We want to find the thickness of a film with (100) faces at which LaMnAs (P4/nmm) has a net spin moment per atom of 0.53 μB, give or take 0.01 μB. To find it, we run PBEsol calculations in the unnamed code. The available settings are limited to 4, 6, 8 and 10 Å.

At 4 Å, the first calculation yields 0.31 μB. The value from the first run, made at one end of the range of settings, is too low. The remaining candidates all lie on one side of it. Taking 8 Å next, we get 0.53 μB. This is close enough to the target, and no further runs are needed.